## Biaxial strain in the (001) plane needed for a chosen volume per atom in IrMo3 (Pm-3n)

For IrMo3 (Pm-3n), we look for the biaxial strain in the (001) plane that brings the volume per atom to 15.65 Å³, to within 0.03 Å³, using MACE-MPA-0 calculations in MACE. For this, the options are -1.2, 0, +1.2 and +2.4 %, with nothing outside that list.

First up is 0 %, giving 15.23 Å³. The current value is too low. It is known that stretching a crystal usually gives it more volume, so +1.2 % is the sensible next setting. It gives 15.43 Å³. By a linear estimate from the last two points, the target sits at about +2.5 %. The run at +2.4 %, the closest available, gives 15.65 Å³. That is within tolerance of the target, so the search stops here after three runs.

The table below lists every run described above, in the order in which it was made.

| strain (%) | volume per atom (Å³) |
|---|---|
| 0 | 15.23 |
| 1.2 | 15.43 |
| 2.4 | 15.65 |